The search covers 10 sheets that contain molybdenum, looking for a minimum direct gap of 1.449 eV within 0.060 eV, and each candidate is calculated individually with rVV10 in the unnamed code. The candidates and their mean nearest-neighbour distances, as obtained in earlier calculations, are as follows:

| candidate | form | mean nearest-neighbour distance (Å) |
|---|---|---|
| W2MoS6 | 2 layers | 2.44 |
| MoS2 | single layer | 2.43 |
| MoSeS | single layer | 2.48 |
| MoO3 | single layer | 1.78 |
| Mo2Te3S | 3 layers | 2.60 |
| Mo5Te2Se8 | 2 layers | 2.59 |
| ZnMoO4 | 2 layers | 1.85 |
| Mo2SeS3 | single layer | 2.45 |
| WMoO6 | single layer | 1.79 |
| W2Mo3Se7S3 | single layer | 2.50 |

In earlier results for sheets that contain molybdenum, those with a larger mean nearest-neighbour distance have mostly had a smaller minimum direct gap, and this guides the choice here. Starting with Mo2Te3S, the calculation gives 0.301 eV. As the result lies below the target, the search continues with WMoO6, where the mean nearest-neighbour distance is smaller at 1.79 Å, and obtains 2.195 eV. Being too high, this calls for a candidate with a mean nearest-neighbour distance that is larger. MoS2, at 2.43 Å, gives 1.625 eV. That is too high, so the next candidate should have a mean nearest-neighbour distance that is larger: W2Mo3Se7S3, with 2.50 Å. It gives 1.477 eV. This is the crystal we were looking for, so the search stops here.